Searching crystals of space group R-3 for a given band gap

One of 12 crystals of space group R-3 is to be found whose band gap is 7.3 eV, to within 0.1 eV. HSE06@PBE calculations in GPAW 26.7.0 treat one candidate at a time. Structures had been relaxed with PBEsol before these calculations.

Known beforehand is the mean atomic mass of every candidate:

| candidate | mean atomic mass (u) |
|---|---|
| ZrAg2WO6 | 58.7 |
| Si3GeO8 | 23.7 |
| Cd2SiGeO6 | 42.2 |
| SrSnB2O6 | 32.4 |
| CaSnB2O6 | 27.6 |
| LaMg2TaO6 | 46.4 |
| CaMgC2O6 | 18.4 |
| LaMg2SbO6 | 40.5 |
| TaHO3 | 46.0 |
| MgSnB2O6 | 26.1 |
| AgAsS2 | 61.7 |
| Al3InO6 | 29.2 |

In earlier results for crystals of space group R-3, mean atomic masses and band gaps mostly move in opposite directions. A higher mean atomic mass thus suggests a smaller band gap. The first candidate is SrSnB2O6. Its band gap comes out as 5.7 eV. Since the value is too low, the next candidate has a lower mean atomic mass: CaMgC2O6, with 18.4 u. Result: 7.3 eV. This matches the target of 7.3 eV, so this crystal is the one sought. The search ends after two runs.